The question addressed here is which of 12 crystals that contain germanium reaches a density of 4.57 g/cm³, allowing a deviation of 0.20 g/cm³. Candidates were calculated singly with PBE in VASP.

The known mean atomic masses of the candidates are as follows.

| candidate | structure | mean atomic mass (u) |
|---|---|---|
| SiGe3Sn2 | I4/mmm | 80.6 |
| In3GeO2 | P4/mmm | 74.8 |
| TaGeI | P4/nmm | 126.8 |
| GeSe2 | fluorite | 76.9 |
| Ti3MoGe8 | C222 | 68.4 |
| Be5GeN2 | P3m1 | 18.2 |
| GeBiO4 | F-43m | 57.6 |
| MgGe2N2 | P6/mmm | 39.5 |
| Ga2GeO3 | P6/mmm | 43.3 |
| Ge3PS4 | P-43m | 47.1 |
| AlGeSbH2 | Pmm2 | 44.7 |
| Ga2GeO2 | P-6m2 | 48.8 |

In earlier results for crystals that contain germanium, crystals with a higher mean atomic mass have mostly shown a higher density. This observation is used to choose among the candidates.

Starting with GeBiO4, the result is 7.78 g/cm³.

As the result exceeds the target, the search moves to a lower mean atomic mass. The next candidate, MgGe2N2 (39.5 u), yields 4.57 g/cm³.

This crystal meets the target within the tolerance and is the one sought.